### Setting the strain along [0001] under uniaxial stress for a target effective hole mass in Mo2SeS3 (P3m1)

At which strain along [0001] under uniaxial stress does the effective hole mass of Mo2SeS3 (P3m1) reach 0.651 mₑ, to within 0.007 mₑ? Calculations with GLLB-SC in GPAW 26.7.0 answer the question. The structures themselves come from an earlier relaxation with PBE+D3(BJ). The available runs cover -3, -2, -1 and 0 % and nothing in between.

The search opens at 0 %, where the result is 0.793 mₑ.
The search began at one boundary of the settings, where the value proved too high. Moving to the only side left, it tries -1 % and finds 0.723 mₑ.
Drawing a straight line through the last two points puts the target near -2.0 %. The closest setting we can use is -2 %, and it yields 0.714 mₑ.
The last step was in the right direction but too small. Pushing on to -3 % gives 0.654 mₑ.
This lies close enough to the target to end the search.